Using CP2K with rev-vdW-DF2, candidates from 12 crystals of three elements are calculated one by one until the volume per atom matches 21.79 Å³ within 0.50 Å³. The following table gives the mean atomic mass, which is known in advance for all candidates:

| candidate | structure | mean atomic mass (u) |
|---|---|---|
| NbSnS4 | P2/m | 57 |
| Mg3CdSe4 | P-43m | 63 |
| Cd2SeS | Amm2 | 84 |
| HfSiC2 | P3m1 | 58 |
| TaPbSe2 | P-6m2 | 137 |
| Mo2SeS3 | P3m1 | 61 |
| Ge2TeS | Cm | 76 |
| Mo2SeS3 | Pmn2_1 | 61 |
| Ga2InP3 | Imm2 | 58 |
| YIn3N4 | Pm-3m | 61 |
| AlBN2 | R3m | 16 |
| LuAgSi | P-62m | 104 |

Earlier results for crystals of three elements show that those with a higher mean atomic mass mostly have a larger volume per atom, and this guides the choice.

The first candidate is Mg3CdSe4, with a volume per atom of 27.85 Å³.

Since the result is too high, we pick a crystal with a lower mean atomic mass, namely AlBN2 (16 u), and get 8.31 Å³.

Drawing a straight line through the last two results gives a mean atomic mass of about 48 u. The closest remaining candidate is NbSnS4, at 57 u, which gives 22.05 Å³.

The search among the candidates therefore ends with this crystal, whose result lies within the tolerance.